Locating the pressure at which Si7Ge (Cm) reaches a set change in volume per atom

Target: a change in volume per atom of -0.59 % for Si7Ge (Cm), give or take 0.08 %. The setting to find is the pressure. Calculations are done with PBEsol in the unnamed plane-wave code. The available settings are 0.5, 1, 1.5 and 2 GPa. There are no runs at any other setting.

The first run is at 1 GPa and gives -1.07 %. 2 GPa next, since the result is too low and a single run shows no direction. It gives -2.08 %. Draw a straight line through the last two points: it hits the target near 0.52 GPa. We take 0.5 GPa, the closest setting, and get -0.54 %. That is within the tolerance, so the search stops here.

Written out in one place, the runs above in the order they were made:

```
pressure (GPa)  change in volume (%)
1                              -1.07
2                              -2.08
0.5                            -0.54
```